A worked example: setting the strain normal to the plane of TiNiO3 (R-3) through the biaxial strain in the (0001) plane

The task is to find the biaxial strain in the (0001) plane at which TiNiO3 (R-3) has a strain normal to the plane of -1.096 %, allowing a deviation of 0.200 %. To do so, we perform calculations with PBE in VASP. Only the settings -2.4, -1.2, +1.2 and +2.4 % are available for the calculations.

A first calculation is made at +2.4 %. The result is -2.066 %. Our result is too low, and we use what is known to decide the next step. As a crystal that is stretched in a plane usually gets thinner across it, the appropriate setting is +1.2 %. With it we obtain -1.056 %. With this result the target is met within the tolerance. In total the search required two runs.